The aim is the biaxial strain in the (111) plane at which CdSe (zinc blende) has a density of 5.68 g/cm³, within 0.01 g/cm³. Runs with Stillinger-Weber in LAMMPS 22 Jul 2025 are used to find it. Runs are available only at 0, +0.8, +1.6 and +2.4 %.

At 0 %, the first result is 5.74 g/cm³. It is known that stretching a crystal usually lowers its density. The value so far being too high, +1.6 % was chosen next and gave 5.61 g/cm³. A linear estimate points to roughly +0.74 %, so the next run is at the nearest setting, +0.8 %. It gives 5.68 g/cm³. The target of 5.68 g/cm³ is met within the tolerance, and the search is complete.

All runs are listed below in the order in which they were carried out.

| strain (%) | density (g/cm³) |
|---|---|
| 0 | 5.74 |
| 1.6 | 5.61 |
| 0.8 | 5.68 |